Setting the volume per atom of K2BrCl (R-3m) through the choice of biaxial strain in the (0001) plane

Question: at which biaxial strain in the (0001) plane does the volume per atom of K2BrCl (R-3m) reach 33.642 Å³, within 0.020 Å³? We answer it with calculations using r2SCAN in VASP. The available settings are -0.5, 0, +0.5 and +1 %. There are no runs at any other setting.

We start at +1 %. That gives 33.805 Å³. Current value: too high. The physics says that stretching a crystal usually gives it more volume, so the next setting is 0 %, and it yields 33.503 Å³. On a straight line through the last two results, the target sits at about +0.46 %. At +0.5 %, the nearest setting, we get 33.655 Å³. That is within the tolerance, so the search stops here.